**Selection of a crystal with a chosen mean nearest-neighbour distance from crystals that contain gallium**

The search concerns 13 crystals that contain gallium. The aim is to find one with a mean nearest-neighbour distance of 2.359 Å ± 0.030 Å, calculating the candidates one at a time with MACE-MPA-0+D3(BJ) in MACE 0.3.16.

The candidates and their known mean atomic masses are listed here.

```
candidate      structure  mean atomic mass (u)
GaS               P6_3mc                 50.89
Ga2AsN                Cm                 57.09
MgAlGa3CdO8          R3m                 35.78
Ga2In2Sb3As           Pm                101.16
Ga4Sb2AsP          P-4m2                 78.54
AlGa2In3N6            P1                 49.58
Ga3In9TeSe9S2       P31m                 89.38
Ca4LiGaAs4            Cm                 53.67
MnGa2O4           spinel                 36.91
Al2Ga3As5            R3m                 63.77
MgZn2GaInO6           Pm                 39.60
Al3GaO6               R3                 24.67
GaInAsN               Cm                 68.37
```

The choice is guided by earlier results for crystals that contain gallium. In these, a higher mean atomic mass mostly accompanies a larger mean nearest-neighbour distance. For the first candidate, Al2Ga3As5, the calculated mean nearest-neighbour distance is 2.453 Å. The value lies above the target. Next comes Ca4LiGaAs4, which has a lower mean atomic mass, namely 53.67 u, and gives 2.670 Å. Contrary to the expected tendency, Ca4LiGaAs4 lies further from the target than before. The mean atomic mass alone does not decide the outcome, and the search goes on. To bring the value down, a candidate with a lower mean atomic mass is taken: Al3GaO6, at 24.67 u. The result is 1.873 Å. The last two results, taken on a straight line, point to a mean atomic mass near 42.35 u. The next candidate is therefore MgZn2GaInO6, at 39.60 u, which gives 1.979 Å. Since the value is too low, the search moves to a higher mean atomic mass. GaS, with 50.89 u, gives 2.339 Å. This crystal fulfils the condition. The search ends after five runs.